At which share of Ni replaced by Ag does the mean nearest-neighbour distance of AlNi (CsCl type) reach 2.7852 Å, to within 0.0200 Å? We answer this with HSE03 calculations in the unnamed plane-wave code. The set of possible settings is limited to 0, 25, 50, 87.5 and 100 %.

The first run, at 50 %, gives 2.6273 Å. We are below the target and cannot yet tell which way to move, so we run at 25 %. The result is 2.5582 Å. Wrong direction, so we switch to the other side and run at 87.5 %, obtaining 2.6860 Å.

We are closer, but not there yet. Going further, to 100 %, gives 2.7991 Å. This is within the tolerance, so the search ends here. An interpolation between the runs puts the exact value of 2.7852 Å at about 98.5 %.

The runs described above are listed here in the sequence in which they were done.

| share replaced (%) | mean nearest-neighbour distance (Å) |
|---|---|
| 50 | 2.6273 |
| 25 | 2.5582 |
| 87.5 | 2.6860 |
| 100 | 2.7991 |